This memo tracks a search through 9 crystals that contain hydrogen for a maximum atomic spin moment of 2.47 μB, within 0.06 μB. Each candidate is run separately with PBEsol in FLEUR MaX-R8.1. All structures used here come from an earlier relaxation with PBE. Here is the density of states near the Fermi level of each candidate, taken from earlier calculations:

```
candidate	structure	DOS within 0.2 eV of the Fermi level (states/eV per atom)
VHI	P6_3/mmc	1.24
K2FeAuH6	P4/mmm	0.53
K2FeCuH6	P4/mmm	0.44
CrH2	fluorite	0.60
K2LiFeH6	P4/mmm	0.54
Mn2HN	R-3m	0.48
LiFeH4	Cmmm	0.44
LiTiPbH6	F-43m	0.42
K2FeAgH6	P4/mmm	0.48
```

Earlier results for crystals that contain hydrogen show that a higher density of states near the Fermi level mostly goes with a larger maximum atomic spin moment. We use that to guide the choice.

First up is K2FeAgH6, with a maximum atomic spin moment of 2.15 μB.

Too low. Next is CrH2, whose density of states near the Fermi level is higher at 0.60 states/eV per atom, and it gives 0.82 μB.

The result for CrH2 moved away from the target, against the rule of thumb, so density of states near the Fermi level is clearly not the whole story. We carry on. Since the value is too low, we try VHI, which has a higher density of states near the Fermi level of 1.24 states/eV per atom. Result: 2.49 μB.

This crystal fits the requirement, which wraps up the search after three runs.